# Adjusting the biaxial strain in the (010) plane to reach a set density in ScAl2GaN4 (Pm)

The biaxial strain in the (010) plane at which the density of ScAl2GaN4 (Pm) attains 3.86 g/cm³, within 0.01 g/cm³, was located by means of r2SCAN calculations in the unnamed plane-wave code. Runs are available at 0, +1.5, +3 and +4.5 % and at no other settings.

We began at 0 %, which yielded 4.02 g/cm³. It is known that stretching a crystal usually lowers its density. With the current value too high, the search moved to +3 %, where the result was 3.86 g/cm³. The result is within the tolerance, and no further runs were needed. In total the search took two runs.